# Selecting one of the crystals of space group R-3m by its Fermi velocity

The search looks among 11 crystals of space group R-3m for one with a Fermi velocity of 2.00 ×10⁵ m/s, to within 0.30 ×10⁵ m/s. Candidates are calculated one after the other with LDA in SIESTA 5.4.2. The candidates and their mean nearest-neighbour distance, as found in earlier calculations, are as follows.

| candidate | mean nearest-neighbour distance (Å) |
|---|---|
| PdTe | 2.616 |
| ZnCoO2 | 2.079 |
| PtIr | 2.708 |
| Zr2NO | 2.243 |
| VPbO2 | 2.124 |
| CoPtO2 | 1.898 |
| MgCoO2 | 2.064 |
| GaAlSb2 | 2.838 |
| CoPdO2 | 1.894 |
| MgSn | 3.031 |
| CoNiO2 | 1.809 |

Among crystals of space group R-3m, a larger mean nearest-neighbour distance has mostly gone with a higher Fermi velocity in earlier results, and the search uses this as a guide. Starting with Zr2NO, the Fermi velocity comes out at 7.52 ×10⁵ m/s. The result is above the target. The next candidate, CoNiO2, has a smaller mean nearest-neighbour distance of 1.809 Å and gives 2.02 ×10⁵ m/s. This crystal is the one that was looked for, so the search ends after two runs.